Among 16 crystals that contain copper, we look for one with a band gap of 3.4 eV, within 0.1 eV. The band gap is calculated with G0W0@PBE using VASP 6.6.1, for one candidate after another. Before these calculations, the structures had been relaxed with another method, PBEsol.

The following table lists the candidates together with their mean atomic mass, which is already known.

```
candidate,structure,mean atomic mass (u)
ScGaCu2O4,P-3m1,38.2
LiVCu2S4,P-42m,39.2
Na3Cu5O4,Cm,37.6
Cu3AgO2,R-3m,55.1
GaCuO2,R-3m,41.3
YCuO2,R-3m,46.1
CuAgB2H8,P3m1,16.8
AlInCu2O4,P2/m,41.6
Ta2CuAgO6,R32,62.9
TaCu3S4,P-43m,62.5
CuCSN,P6_3mc,30.4
KNa2CuO2,I4mm,30.1
NaLiCu2Se2,P4mm,52.5
CuScO2,P6_3/mmc,35.1
Cu2S,Pn-3m,53.1
CuTeCN,R3m,54.3
```

In earlier results for crystals that contain copper, the mean atomic mass and the band gap have mostly moved in opposite directions, so that a higher mean atomic mass usually means a smaller band gap. We follow this pattern when choosing the next candidate.

The search starts with NaLiCu2Se2, which gives 0.9 eV.

As the value falls short of the target, a crystal with a lower mean atomic mass is chosen next. This is CuAgB2H8, at 16.8 u, and the result is 3.7 eV.

This is above the target. A higher mean atomic mass should help. KNa2CuO2 has a mean atomic mass of 30.1 u, and its result is 3.4 eV.

With this result the search ends: this crystal is the one that was looked for.